Lattice parameter a of LiAlSe2 (I-42d) as a function of share of Se replaced by Te

The aim here is to find the share of Se replaced by Te at which LiAlSe2 (I-42d) has a lattice parameter a of 6.254 Å, within 0.030 Å. The lattice parameter a was calculated with SCAN in GPAW. The setting can take only the values 0, 25, 75 and 100 %, and no other values were available for the calculations.

At 25 %, the first calculation yields 6.004 Å. The value is below the target. Since one run alone cannot tell us which way to go, we tried 0 % next and obtained 5.868 Å. The linear estimate based on the last two runs is about 71 %. At 75 %, the nearest setting available, the result is 6.259 Å. This meets the target of 6.254 Å: the run at 75 % gives 6.259 Å. The search needed three runs.